Target: mean nearest-neighbour distance of NbCo2 (cubic Laves) equal to 2.4751 Å, tolerance 0.0030 Å. Variable: biaxial strain in the (110) plane. Method: PBE. Program: VASP. Runs are available only at the following settings: -2.25, -1.5, -0.75 and 0 %.

Run 1, at 0 %: 2.5119 Å. The current result is too high. It is known that stretching a crystal usually moves its atoms apart. Accordingly, -1.5 % is chosen next. Result: 2.4765 Å. This meets the target within the tolerance, which concludes the search.